Using PBE in VASP, we calculate the Young's modulus of 14 crystals that contain oxygen one at a time until we find one at 140 GPa, within 8 GPa.

Earlier calculations already give the volume per atom for every candidate. These values are collected here.

| candidate | structure | volume per atom (Å³) |
|---|---|---|
| ZrTiPb2O6 | P4/mmm | 13.6 |
| LaZnPO | P4/nmm | 18.3 |
| SiGeO4 | F-43m | 19.2 |
| Zn4TeSe2O | P-42m | 21.7 |
| ScAlGa2O6 | R-3 | 10.2 |
| Sc2InCuO4 | P-6m2 | 13.9 |
| Cu3AgSO | R3m | 17.2 |
| Ba2SrO3 | P-3m1 | 20.6 |
| ScAlBi2O6 | P-6m2 | 14.1 |
| SnO2 | P3_221 | 18.3 |
| MgZnGe2O6 | R3 | 10.2 |
| Sr2TiPbO6 | Fm-3m | 13.9 |
| LuGaIn2O6 | P-6m2 | 13.2 |
| SiO2 | Pna2_1 | 15.6 |

Within crystals that contain oxygen, earlier results link a larger volume per atom to a lower Young's modulus in most cases. This relation shapes the choice of candidates.

For the first candidate, SnO2, the result is 17 GPa.

This falls short of the target. A candidate with a smaller volume per atom is needed, and ScAlGa2O6, with a volume per atom of 10.2 Å³, gives 218 GPa.

From a linear estimate through the last two points, the target corresponds to a volume per atom near 13.3 Å³. The closest candidate left is LuGaIn2O6, at 13.2 Å³, which yields 146 GPa.

This crystal is the one we were looking for, so the search stops here.